Target film height of PtSe2 (single layer): scan over biaxial strain in its plane

The task was to find the biaxial strain in its plane at which the film height of PtSe2 (single layer) reached 2.535 Å, within 0.005 Å. This was answered with calculations using PBEsol in GPAW. Runs could be carried out only at -0.75, 0, +0.75 and +1.5 %.

The search began with a run at +0.75 % and a result of 2.567 Å. Because the value was too high and one run could not tell the direction, the next run was placed at 0 %. It gave 2.599 Å. The last two runs, joined by a straight line, pointed to about +1.50 %. The next run was therefore made at +1.5 %, the nearest available setting, and gave 2.535 Å. With this result inside the tolerance, the search was complete after three runs.